## Which value of the biaxial strain in the (100) plane brings Ru5Si2Ge (P2/m) to the wanted mean nearest-neighbour distance

The question was what biaxial strain in the (100) plane brings the mean nearest-neighbour distance of Ru5Si2Ge (P2/m) to 2.4387 Å, give or take 0.0030 Å. I searched for the answer with PBE in Quantum ESPRESSO. Any run I do has to be at one of -3, -2, -1 and 0 %, as no other settings are possible.

I started at 0 % and got 2.4551 Å. The last result was too high, and since stretching a crystal usually moves its atoms apart, -2 % was the sensible next setting. That run gave 2.4215 Å. A straight line through the last two runs reaches the target at about -1.0 %. The nearest setting I could use was -1 %, and it gave 2.4394 Å. That falls within the tolerance, so I did not need further runs. It took three runs in all.